Search among crystals that contain tin for a set mean nearest-neighbour distance

Question: which of 14 crystals that contain tin has a mean nearest-neighbour distance of 2.0878 Å, within 0.0300 Å? The mean nearest-neighbour distance is calculated for one candidate at a time, with PBE+D3(BJ) in GPAW 26.7.0. Already available for all candidates is the mean atomic mass:

```
candidate   structure  mean atomic mass (u)
VSnTe2S2        P-6m2                 81.50
InAuSn           I4mm                143.50
ReSnSe2S2        P3m1                 87.83
ZnSnN2            R3m                 53.03
TiSnSe2S2        C2/m                 64.77
SnS2             Pa-3                 60.94
Sn3Se5S            R3                 87.01
NbSn3SeS7        P3m1                 62.70
PtSn2SeS5        P3m1                 74.64
Hf2VSnSe8       P-3m1                 96.53
ZnSn3O4          P4mm                 60.69
ZrSn3Se2S6       C2/m                 66.47
TiSnSe3S           Cm                 72.59
CuSn2        fluorite                100.32
```

Choice of candidate uses a trend from earlier results: among crystals that contain tin, those with a higher mean atomic mass mostly have a larger mean nearest-neighbour distance.

Beginning with SnS2 gives 2.5808 Å. Since the value is too high, a crystal with a lower mean atomic mass is chosen next. This is ZnSnN2, with 53.03 u, and it gives 2.0438 Å. Drawing a straight line through the two latest points gives a mean atomic mass of roughly 53.68 u. ZnSn3O4, with 60.69 u, is nearest and yields 2.0957 Å. Close enough to 2.0878 Å, so this crystal is the answer. Stopped after three runs.